Searching crystals of four elements for a wanted effective electron mass

I looked for a crystal among 9 crystals of four elements with an effective electron mass of 0.265 mₑ within 0.010 mₑ, calculating one candidate at a time with PBEsol in VASP 6.6.1. For each candidate, the minimum direct gap is known from previous calculations:

| candidate | minimum direct gap (eV) |
|---|---|
| ScAl3Cd2O8 (R-3m) | 2.470 |
| GaBPN (P3m1) | 0.439 |
| Pb4Te2SeS (Cm) | 0.921 |
| LaSc2InO6 (R3) | 3.164 |
| MgCdW2O8 (P2) | 3.143 |
| Al2Ga3Sb3As2 (Cm) | 0.324 |
| Sr3NbGaO7 (I4mm) | 1.032 |
| LiTa2AgO6 (R32) | 1.934 |
| YZnGaO4 (R3m) | 2.451 |

Earlier results for crystals of four elements show that those with a larger minimum direct gap mostly have a larger effective electron mass. I used this to choose the candidates. I started with GaBPN. Its effective electron mass comes out as 0.236 mₑ. Since the value is too low, the next choice is Sr3NbGaO7, whose minimum direct gap is larger at 1.032 eV. The result is 0.417 mₑ. Since the value is too high, the next choice is Pb4Te2SeS, whose minimum direct gap is smaller at 0.921 eV. The result is 0.403 mₑ. After three runs, I have stopped the search with nothing found. The results and the search rule put the minimum direct gap of the wanted crystal between 0.439 eV and 0.921 eV, with 0.265 mₑ as the aim, but no candidate left untried lies in that interval. The closest was GaBPN, with 0.236 mₑ.